### The strain along [001] under uniaxial stress at which Cu5Pt (Cmmm) reaches a given transverse strain

The question here is what strain along [001] under uniaxial stress brings the transverse strain of Cu5Pt (Cmmm) to −0.37 %, within 0.08 %. Runs with r2SCAN in VASP are used to find it. Within this data set, results can only be looked up at -2, -1, +1 and +2 %.

Starting at +2 %, the calculation gives −0.78 %.
At this point the value is too low. The search continues on the side given by the fact that a crystal that is stretched in one direction usually shrinks across it, which leads to −1 % and a result of 0.41 %.
The last two runs define a straight line that meets the target at about +1.0 %. The nearest setting available is +1 %, where the calculation gives −0.39 %.
This meets the target of −0.37 % within the tolerance. The search took three runs in total.